Calculations with PET-OMat-S in UPET were used to find the biaxial strain in the (010) plane at which Na2LiNi3O6 (P-1) attains a density of 4.891 g/cm³, within 0.010 g/cm³. Results can be obtained at -4.5, -3, -1.5 and 0 %, and at no other settings.

The calculation at 0 %, the first of the series, gave 4.616 g/cm³. The result up to this point was too low. This, together with the fact that stretching a crystal usually lowers its density, led to -3 % being calculated next, and 4.799 g/cm³ was obtained. By a linear estimate, the target is reached at about -4.5 %. The run at the nearest setting, -4.5 %, yielded 4.897 g/cm³. This lies within the tolerance, and the search was ended after three runs.

The runs described above are listed in the following table in the order in which they were performed.

```
strain (%)	density (g/cm³)
0	4.616
-3	4.799
-4.5	4.897
```